# Volume per atom of NiWSe4 (P2/c) as a function of strain along [100] under uniaxial stress

The aim is to find the strain along [100] under uniaxial stress for which NiWSe4 (P2/c) has a volume per atom of 19.180 Å³, to within 0.006 Å³. Calculations with SevenNet-l3i5, carried out in SevenNet, serve this purpose. Calculations can be performed only at the following settings: -1.5, -0.75, 0, +0.75 and +1.5 %.

The first run, at 0 %, gives 19.234 Å³.

It is known that stretching a crystal usually gives it more volume. As the value at this stage is too high, the search proceeds to -0.75 %, which gives 19.205 Å³.

A straight line fitted to the last two values meets the target at approximately -1.40 %. The run at -1.5 %, the setting closest to this estimate, returns 19.182 Å³.

This agrees with the target within the tolerance, so no further calculation is required.